## Crystals of space group P-6m2: selection by longitudinal speed of sound

The task is to find which of 12 crystals of space group P-6m2 has a longitudinal speed of sound of 5.26 km/s, within 0.20 km/s. Single-candidate runs with r2SCAN in the unnamed plane-wave code are used. Each candidate is listed with its mean atomic mass, which is already known.

| candidate | mean atomic mass (u) |
|---|---|
| VW2N3 | 76.8 |
| InAg2Au | 131.9 |
| ZrHfN2 | 74.4 |
| RbGe2AsBr2 | 77.6 |
| TaNb3N4 | 64.5 |
| Ni3Cu3Sn2 | 75.5 |
| SrMgSi | 46.7 |
| LaPtSb | 151.9 |
| ZrMoN2 | 53.8 |
| Zr3HfN4 | 63.5 |
| TiMoN2 | 43.0 |
| HfMoN2 | 75.6 |

The selection uses a trend seen in earlier results for crystals of space group P-6m2: a higher mean atomic mass mostly comes with a lower longitudinal speed of sound. First, InAg2Au is calculated, giving 3.19 km/s. Below target, so the next choice is RbGe2AsBr2, with a lower mean atomic mass of 77.6 u. It yields 3.45 km/s. Too low. Moving to a lower mean atomic mass, SrMgSi (46.7 u) is calculated next and gives 5.17 km/s. This crystal satisfies the tolerance for the target value 5.26 km/s, which ends the search after three runs.